## The effective electron mass of crystals that contain aluminium and the closest match to a target

Which of 9 crystals that contain aluminium has an effective electron mass of 0.18 mₑ, within 0.03 mₑ? The effective electron mass is calculated with PW91 in GPAW 26.7.0, one candidate at a time. The crystal structures were relaxed with PBEsol beforehand.

Each candidate's band gap, as found in earlier calculations, appears in the table below.

| candidate | band gap (eV) |
|---|---|
| ScAl2BiO6 (R32) | 2.494 |
| ScAl6GaN8 (P1) | 3.714 |
| Al2GaInSbAs3 (Amm2) | 0.494 |
| AlGaCdS4 (I-4) | 2.506 |
| Sc2AlN3 (Imm2) | 2.388 |
| Al2CdTe2Se2 (C2) | 1.602 |
| Al2SbAs (C222) | 1.151 |
| ScAlCu2O4 (P-3m1) | 1.962 |
| ScAl2GaN4 (P3m1) | 3.020 |

The search is guided by a trend seen in earlier results for crystals that contain aluminium: where the band gap is larger, the effective electron mass is mostly larger as well.

First comes ScAlCu2O4. Its effective electron mass is 0.61 mₑ. The result is too high. A crystal with a smaller band gap follows, Al2GaInSbAs3 at 0.494 eV, and gives 0.06 mₑ. Drawing a straight line through the last two results gives a band gap of about 0.814 eV. Al2SbAs, with 1.151 eV, lies nearest and yields 0.20 mₑ. Its result meets the target of 0.18 mₑ within the tolerance, and the search among the crystals ends.